At which biaxial strain in the (001) plane does the volume per atom of PtGe2 (Pnnm) reach 17.28 Å³, within 0.01 Å³? Calculations with PBEsol in Quantum ESPRESSO 7.5 answer this. Each run must use one of the following settings: -2, -1, 0, +1 and +2 %.

The first run, at 0 %, gives 17.38 Å³.

The current value is too high. Since stretching a crystal usually gives it more volume, the next run uses −1 %, which gives 17.28 Å³. With this result inside the tolerance, the search for 17.28 Å³ is complete.